This section reports on a search among 15 indium-doped crystals for one with a substitution energy of 5.13 eV, with a tolerance of 0.30 eV. Each candidate is calculated in turn with r2SCAN+rVV10 in the unnamed plane-wave code.

The table below records the distance to the site's neighbours of the candidates, taken from earlier calculations.

```
candidate   crystal structure                      defect  mean distance to neighbours (Å)
GaCuHg2S4                 I-4  In-doped, cell of 32 atoms                            2.514
BaHfN2                 P4/nmm  In-doped, cell of 32 atoms                            2.258
Ti3PbO7                P2_1/m  In-doped, cell of 44 atoms                            2.156
Sr2SnO4                  Cmce  In-doped, cell of 28 atoms                            2.110
LuRu2Si2               I4/mmm  In-doped, cell of 25 atoms                            2.575
GeSnO4                   Cmmm  In-doped, cell of 24 atoms                            2.123
NaCdSb                   Pnma  In-doped, cell of 24 atoms                            2.930
Pb6Te2Se3S               P3m1  In-doped, cell of 36 atoms                            2.988
GeSb2Te4                  R3m  In-doped, cell of 28 atoms                            3.036
GeSnSeS                    Pm  In-doped, cell of 32 atoms                            2.683
Zn2AlCuTe4              I-42m  In-doped, cell of 40 atoms                            2.786
PbO2                     Pbcn  In-doped, cell of 24 atoms                            2.156
V2AuPdS4                P-3m1  In-doped, cell of 32 atoms                            2.510
ZnSiN2                 Pna2_1  In-doped, cell of 32 atoms                            2.076
Pb2Bi2Te5               P-3m1  In-doped, cell of 36 atoms                            2.879
```

For indium-doped crystals, a larger distance to the site's neighbours has mostly been accompanied by a lower substitution energy in earlier results. This relation is used to direct the search. The first candidate is In-doped GeSnSeS, whose substitution energy comes out as -0.29 eV. Since the value falls short of the target, the next candidate was chosen with a smaller distance to the site's neighbours. This is In-doped ZnSiN2, at 2.076 Å, and the result was 6.02 eV. Because the result is too high, a candidate with a larger distance to the site's neighbours followed, namely In-doped BaHfN2 with 2.258 Å. The calculated value is 5.99 eV. Since the value exceeds the target, the next candidate was chosen with a larger distance to the site's neighbours. This is In-doped V2AuPdS4, at 2.510 Å, and the result was 4.14 eV. The search now ends without a result. According to the results so far and the rule that directed the search, a distance to the site's neighbours between 2.258 Å and 2.510 Å would be needed. None of the candidates not yet tried has a value in that range. The closest result belongs to In-doped BaHfN2, with 5.99 eV.